**Finding the share of P replaced by N that gives In4AsP3 (P-43m) a target Debye temperature**

The aim is to find the share of P replaced by N at which In4AsP3 (P-43m) has a Debye temperature of 271.08 K to within 2.00 K, using PET-MAD-S 1.6 in UPET 0.3.1. We can carry out calculations at 0, 33.3, 66.7 and 100 %, and at no other settings.

Starting at 100 %, we obtain 318.80 K. Starting from an extreme setting gave a value above the target. That leaves only the settings on one side, and 66.7 % comes next, at 293.73 K.

Linearly, the target should lie near 37 %. The closest setting available is 33.3 %, and it gives 271.58 K. That is within the tolerance of the target, so the search stops here.